The task is to find the pressure at which NaS (P-62m) has a band gap of 2.13 eV, to within 0.01 eV. Calculations with GLLB-SC, performed in GPAW 26.7.0, provide the answer. All structures were first relaxed with PBE, and the calculations were then performed on them. Runs are available at 0, 0.5, 1 and 2 GPa and at no other settings.

Starting at 0 GPa, the value comes out as 2.17 eV. An initial value above the target, obtained at the limit of the range, left settings on only one side to try. Next was 1 GPa: 2.09 eV. A linear estimate from the last two runs places the target near 0.50 GPa. We therefore run at 0.5 GPa, the closest setting available, and obtain 2.13 eV. This agrees with the target of 2.13 eV within the tolerance, which concludes the search after three runs.